## Matching a wanted Young's modulus among crystals that contain boron

We look among 11 crystals that contain boron for a Young's modulus of 486 GPa, within 20 GPa. The Young's modulus is computed for a single candidate at a time, using PET-OMat-S in UPET. Past calculations have worked out the formation energy for each of these crystals. The table below collects them.

| candidate | formation energy (eV/atom) |
|---|---|
| Al2BAsP2 (I-4m2) | −0.25 |
| CoPtB2 (I-4m2) | −0.07 |
| CoNiB2 (P4/mmm) | 0.01 |
| MnWB2 (Amm2) | −0.42 |
| CrFeB8 (P2/m) | −0.24 |
| Fe2WB4 (Immm) | −0.34 |
| NbB2 (P6/mmm) | −0.69 |
| Mg2MnB6 (C2/m) | −0.17 |
| HgGeB2C (Pmn2_1) | 0.52 |
| MoB (I4_1/amd) | −0.50 |
| MnCrB8 (P2/m) | −0.28 |

A rule of thumb guides the next pick. In earlier results for crystals that contain boron, those with a higher formation energy mostly have a lower Young's modulus.

For CoNiB2, the first candidate, the Young's modulus is 148 GPa.

That is too low. So the next crystal should have a lower formation energy. We pick NbB2, with −0.69 eV/atom. It gives 484 GPa.

This crystal is the one that was sought, and the search stops.